The Fermi velocity of crystals of space group C2/m that contain platinum and the search for a target value

Which of 11 crystals of space group C2/m that contain platinum has a Fermi velocity of 4.50 ×10⁵ m/s, within 0.20 ×10⁵ m/s? To answer this, we run PBE calculations in VASP 6.6.1, one candidate at a time. Each candidate's volume per atom is known from earlier calculations. The values are as follows.

```
candidate  volume per atom (Å³)
NiPtW2                   14.794
PtIr                     15.057
NiCu2Pt                  12.696
Fe2NiPt                  12.755
CoNi2Pt                  12.277
Cd2PdPt                  17.820
FeNi2Pt                  12.546
MnNi2Pt                  12.922
Al3Pt                    15.596
CoPt                     13.498
FePt3                    14.928
```

To choose the next candidate, I rely on earlier results for crystals of space group C2/m that contain platinum: those with a larger volume per atom mostly have a higher Fermi velocity.

Our first calculation treats Al3Pt and gives a Fermi velocity of 7.94 ×10⁵ m/s. To bring the result down, we look for a crystal with a smaller volume per atom. CoNi2Pt, at 12.277 Å³, gives 2.52 ×10⁵ m/s. A straight line through the last two results places the target at a volume per atom of about 13.489 Å³. Of the remaining candidates, CoPt comes closest (13.498 Å³), and it gives 3.17 ×10⁵ m/s. To raise the result, we look for a crystal with a larger volume per atom. NiPtW2, at 14.794 Å³, gives 4.43 ×10⁵ m/s. The search stops here, after four runs, because this crystal meets the target closely enough.